Among 10 crystals that contain indium, one is sought whose band gap equals 2.95 eV within 0.10 eV. The candidates are calculated one after the other with B3LYP in VASP 6.6.1. Before these calculations, the structures were relaxed with PBE.

The mean atomic mass is known for every candidate and is given in the following table.

| candidate | structure | mean atomic mass (u) |
|---|---|---|
| Ga4In4Sb4AsP3 | P3m1 | 87.07 |
| Sc2AlInN4 | P3m1 | 35.97 |
| InI | CsCl type | 120.86 |
| Sc3AlIn2N6 | P3m1 | 39.63 |
| Sc2GaInO6 | P-3m1 | 37.04 |
| AlIn5As6 | P3m1 | 87.55 |
| AlIn5P6 | P3m1 | 65.58 |
| In8Sb3As3P2 | P3m1 | 98.16 |
| AlIn5N6 | P3m1 | 57.09 |
| GaInBN3 | P3m1 | 39.56 |

Among crystals that contain indium, the band gap has in earlier results mostly fallen as the mean atomic mass rises, and the search is guided accordingly.

The search begins with InI. Its band gap is calculated to be 2.12 eV. As the value falls short of the target, the next candidate should have a lower mean atomic mass. This is In8Sb3As3P2, at 98.16 u, which gives 0.35 eV. For In8Sb3As3P2, the result moved in the wrong direction, which shows that the mean atomic mass is not the sole guide. The search is continued. Since the value is too low, a candidate with a lower mean atomic mass is chosen, namely Sc2GaInO6 (37.04 u). The calculation gives 3.83 eV. The last two results, joined by a straight line, point to a mean atomic mass of about 52.50 u. The nearest candidate left is AlIn5N6 (57.09 u), which gives 1.35 eV. A straight line through the last two results puts the target at a mean atomic mass of about 44.15 u. Of the crystals left, Sc3AlIn2N6 comes nearest, with 39.63 u. It gives 3.01 eV. The search is thus complete: this crystal meets the requirement within the tolerance.